**Finding the pressure that gives Pt2SiGe (Pmn2_1) its desired volume per atom**

Calculations with MACE-MPA-0, performed in MACE, are used to locate the pressure at which Pt2SiGe (Pmn2_1) has a volume per atom of 15.41 Å³, within 0.07 Å³. Calculations are available only at the following settings: 0, 5, 10 and 20 GPa.

Starting at 0 GPa gives a value of 15.96 Å³. It is well established that pressure lowers the volume per atom. As the current result was too high, the setting 10 GPa was the sensible next choice, and it returned 15.19 Å³. Drawing a straight line through the last two points places the target near 7.1 GPa. The run is made at 5 GPa, the nearest possible setting, and returns 15.54 Å³. The search ended without a match. The target of 15.41 Å³ falls between the results for the adjacent settings 5 GPa and 10 GPa, but both miss it by more than the tolerance allows. The nearest result came from 5 GPa, with 15.54 Å³. Interpolating linearly between the two suggests the target would be reached at about 6.9 GPa.